Which of 10 crystals that contain magnesium has a volume per atom of 20.91 Å³, within 0.60 Å³? Candidates are calculated one after another with PBEsol, run in VASP 6.6.1.

The candidates, with their known mean atomic mass:

```
candidate   structure  mean atomic mass (u)
Li2MgMn3O8       R-3m                  23.6
Mg2ZnCdO4        Amm2                  36.3
LiMg4As3        P-6m2                  41.1
Mg3ZnSi4N8         P1                  22.7
MgZn2Se2S       I-4m2                  57.5
Mg3Bi2           C2/m                  98.2
GdMgIr4         F-43m                 158.4
Mg2NiO3          Immm                  25.9
MgHg3Te3Se     P4/mmm                 136.0
MgCl2          rutile                  31.7
```

Earlier results for crystals that contain magnesium show that those with a higher mean atomic mass mostly have a larger volume per atom. This was used to guide the choice.

First candidate: Mg3ZnSi4N8. Result: 10.56 Å³. Below target, so the next candidate has a higher mean atomic mass: Mg3Bi2 at 98.2 u, giving 27.53 Å³. A straight line through the last two results puts the target at a mean atomic mass of about 68.7 u. Of those left, MgZn2Se2S comes nearest (57.5 u) and gives 22.45 Å³. A straight line through the last two points meets the target at a mean atomic mass of about 45.2 u. LiMg4As3 is taken as nearest, at 41.1 u, and gives 21.27 Å³. This crystal meets the target. The search was completed in four runs.